Setting the biaxial strain in the (0001) plane to hit a target mean nearest-neighbour distance for Si5Ge3 (P3m1)

The question was which biaxial strain in the (0001) plane brings the mean nearest-neighbour distance of Si5Ge3 (P3m1) to 2.388 Å, give or take 0.002 Å. I answered it with PBE+rVV10L runs in VASP 6.6.1. The calculations can only be done at -3, -2, -1 and 0 %, so those are the values to pick from.

First I tried 0 %. The result was 2.402 Å. So far the value is too high. Since stretching a crystal usually moves its atoms apart, the next setting should be -1 %. It gives 2.388 Å. This lies within the tolerance of the target. The search took two runs.